The task was to determine at which biaxial strain in the (001) plane GeSnC14 (P-4m2) has a mean nearest-neighbour distance of 1.679 Å to within 0.001 Å. I answered it with r2SCAN runs in VASP. Calculations can be carried out at -1, -0.5, 0, +0.5 and +1 % and at no other setting.

Starting point: 0 %, result 1.671 Å.

The value so far is too low. Since stretching a crystal usually moves its atoms apart, I moved to +1 %, which gave 1.679 Å. The result lies within the tolerance of the target, so no further runs are needed.